I want to know at which biaxial strain in the (0001) plane the minimum optical phonon frequency of MgCdNF (P3m1) reaches 65.8 cm⁻¹, within 1.0 cm⁻¹. I answer this with PBEsol calculations in VASP. The available runs cover -1.5, 0, +1.5 and +3 % and nothing in between.

I start at +3 % and get 81.2 cm⁻¹. My first run used a setting at one end of the available range, and the value came out too high. That left only the settings on one side. I ran 0 % next, and it gave 65.3 cm⁻¹. This lies close enough to the target of 65.8 cm⁻¹, and I stopped after two runs.